**Finding the share of S replaced by Te at which HfSnS4 (P2/m) reaches a given formation energy**

At which share of S replaced by Te does HfSnS4 (P2/m) have a formation energy of −1.03 eV/atom, within 0.03 eV/atom? The calculations below, done with r2SCAN+D3(BJ) in GPAW, answer this. The setup allows runs at 0, 25, 50, 75 and 100 % and at no other settings.

The first run, at 0 %, gives −1.20 eV/atom. With the first run at the limit of the range giving a value that was too low, every remaining setting lies on one side of it. Next in line was 25 %, which gave −1.02 eV/atom.

That is close enough to −1.03 eV/atom, so no further runs are needed. By interpolation, the exact target of −1.03 eV/atom lies at about 23.6 %.